**Matching a chosen band gap within crystals that contain aluminium**

The search covers 9 crystals that contain aluminium, looking for a band gap of 4.483 eV give or take 0.100 eV. Each candidate is calculated in turn, with PBE in CP2K. Values of formation energy for the candidates come from earlier calculations and are given below.

```
candidate                  formation energy (eV/atom)
ScAlGaInS6 (Cm)                               -0.9331
YAl3N4 (Cmmm)                                 -1.1297
Ti3Nb3Al2C4 (P3m1)                            -0.7368
AlGaBAs3 (C222_1)                             -0.1746
AlBiO3 (cubic perovskite)                     -2.0110
Na2AlGaSi4O12 (C2)                            -2.5517
Hf3AlN (Cmcm)                                 -1.0210
LuAl2BiO6 (P4/mmm)                            -2.4632
HfAlC2 (P4/mmm)                               -0.1119
```

Earlier results suggest a rule for crystals that contain aluminium. Those with a higher formation energy mostly show a smaller band gap, and the next candidate is picked accordingly.

1. Starting with Ti3Nb3Al2C4, the result is 0.000 eV.
2. Too low. The next candidate should have a lower formation energy, so LuAl2BiO6 (-2.4632 eV/atom) is tried. It gives 2.544 eV.
3. Below the target, so the search moves to a lower formation energy. Na2AlGaSi4O12, with -2.5517 eV/atom, gives 4.534 eV.

That result meets the target of 4.483 eV, and the search stops after three runs.